The task was to identify which of 9 crystals that contain niobium has a Young's modulus of 209.5 GPa within 10.0 GPa. The Young's modulus was computed successively for individual candidates with PET-OMAD-S in UPET. Values of the formation energy from earlier calculations are collected for all candidates in the following table.

| candidate | formation energy (eV/atom) |
|---|---|
| Nb4VC5 (R-3m) | -0.58 |
| NbZn3 (Cu3Au type) | -0.18 |
| MgHf2Nb (Pmm2) | 0.18 |
| Nb5VAs2 (P-4m2) | -0.37 |
| Ta2Nb3VC6 (C2/m) | -0.61 |
| Ta5NbC3N3 (Amm2) | -0.80 |
| NbAl2Ru3 (P-3m1) | -0.66 |
| NbMo (R-3m) | 0.29 |
| TaNbVC2 (R3m) | -0.57 |

The choice of candidates was guided by earlier results for crystals that contain niobium, in which a higher formation energy mostly goes with a lower Young's modulus.

1. The search started with NbZn3, whose Young's modulus comes out as 180.4 GPa.
2. With the value below the target, the search moved to Nb5VAs2, a crystal with a lower formation energy (-0.37 eV/atom), which gives 206.4 GPa.

With the tolerance met, this crystal is identified as the one sought.